Searching crystals of space group Cmcm for a target band gap

The task is to find a crystal with a band gap of 4.228 eV, within 0.100 eV, among 11 crystals of space group Cmcm. Calculations run one by one with HSE03 in VASP. Structures come from an earlier relaxation with PBEsol. The table lists the mean atomic mass of all candidates, known beforehand.

| candidate | mean atomic mass (u) |
|---|---|
| CsCu2Cl3 | 61.06 |
| CsCuSe2 | 88.60 |
| MgZnHF3 | 24.61 |
| CsAu2Br3 | 127.76 |
| MgHgHF3 | 47.15 |
| BaBiClO2 | 82.75 |
| K2PbO3 | 55.57 |
| CsCu2F3 | 52.83 |
| CsCu2I3 | 106.78 |
| MgCdHF3 | 32.45 |
| BaSbClO2 | 65.31 |

For crystals of space group Cmcm, earlier results link mean atomic mass and band gap. A higher mean atomic mass mostly means a smaller band gap. The next candidate is chosen on that basis. CsAu2Br3 is calculated first. It gives 2.303 eV. Too low. So the next pick has a lower mean atomic mass. CsCuSe2, with 88.60 u, gives 1.117 eV. Unexpected: CsCuSe2 ends up further from the target. The mean atomic mass is not the whole story. The search continues. We are below the target. The next crystal, MgZnHF3, has a lower mean atomic mass (24.61 u) and gives 6.655 eV. Linear estimate: mean atomic mass about 52.65 u. Closest left: CsCu2F3, at 52.83 u. Value: 2.280 eV. By a straight line through the last two points, the target lies at a mean atomic mass of about 40.26 u. The next pick is MgHgHF3 (47.15 u), which gives 4.222 eV. This is the crystal that was looked for. The search ends here.